The mean nearest-neighbour distance of Mg2SiSnN4 (I-4) is to be brought to 1.9018 Å, within 0.0007 Å, by choosing the biaxial strain in the (100) plane. The calculations use VASP with PBE. Calculations can be done at -1.5, -0.75, 0, +0.75 and +1.5 % and at no other setting.

The search begins at 0 %, with a result of 1.8970 Å. It is known that stretching a crystal usually moves its atoms apart. With the current value too low, the search continues at +0.75 %, which yields 1.9005 Å. Moving in the same direction, since the last step did not go far enough, the next run at +1.5 % yields 1.9041 Å. Both +0.75 % and +1.5 % miss 1.9018 Å, although the target lies between their results and no setting exists between them. The best available choice is +0.75 %, which gives 1.9005 Å. A linear estimate puts the crossing near +1.02 %.